The goal here is to find the biaxial strain in the (110) plane at which Al2BAs3 (I-4m2) has a band gap of 0.98 eV, within 0.01 eV. We answer this with r2SCAN, using GPAW 26.7.0. Note the two steps: the structures were relaxed with PBEsol, and the properties were calculated afterwards with a different method. Keep in mind that the settings are fixed in advance. Only -1.5, -1, -0.5 and 0 % can be used.

We start at 0 %. This gives 1.08 eV.

The first run was made at an extreme setting, and the result was above the target. This leaves settings on one side only. We therefore try −1 % next and obtain 0.98 eV.

With this result close enough to 0.98 eV, the search ends after two runs.